# The thickness of a film with (0001) faces needed for a target electron affinity in Al2O3 (R-3c)

For Al2O3 (R-3c) we search for the thickness of a film with (0001) faces that gives an electron affinity of 1.607 eV within 0.008 eV. Each run is a PBE calculation in Quantum ESPRESSO. The atomic positions and cell shapes used here were obtained earlier with LDA. The setup allows runs at 6.5, 8.6, 10.8 and 12.9 Å and at nothing in between.

Starting point: 6.5 Å, which gives 1.742 eV.

The first run sat at one end of the available range and came out too high, so only settings on one side remain. The next run uses 8.6 Å and gives 1.653 eV.

The value moved toward the target but did not reach it, so we push on to 10.8 Å. The result is 1.608 eV.

This is within the tolerance, and the search is complete after three runs.